### Biaxial strain in the (010) plane needed for a given volume per atom in CoNi2PtSi2Ge2 (Pm)

The aim is to find the biaxial strain in the (010) plane at which CoNi2PtSi2Ge2 (Pm) has a volume per atom of 13.59 Å³, within 0.01 Å³. Method: PBE in CP2K. The available settings are -1.5, -1, -0.5 and 0 %, and no others can be run.

At 0 % the result is 13.73 Å³. So far the result is too high. Because stretching a crystal usually gives it more volume, the search moves to -0.5 %, which gives 13.68 Å³.

A straight line through the two latest runs points to about -1.40 %. The run at -1.5 %, closest to it, gives 13.59 Å³. This meets the target of 13.59 Å³ within the tolerance, and the search ends after three runs.